Si4SnC5 (R3m): adjusting biaxial strain in the (0001) plane to reach a target volume per atom

This search concerns Si4SnC5 (R3m): which biaxial strain in the (0001) plane gives a volume per atom of 11.7 Å³, within 0.1 Å³? Each run is a MACE-MPA-0+D3(BJ) calculation in MACE 0.3.16. The settings available for the runs are 0, +1.5, +3 and +4.5 %, and no others.

At 0 %, the first result is 11.4 Å³. Because stretching a crystal usually gives it more volume and the current value is too low, the next setting to try is +1.5 %. This yields 11.7 Å³. That is within the tolerance, and the search ends after two runs.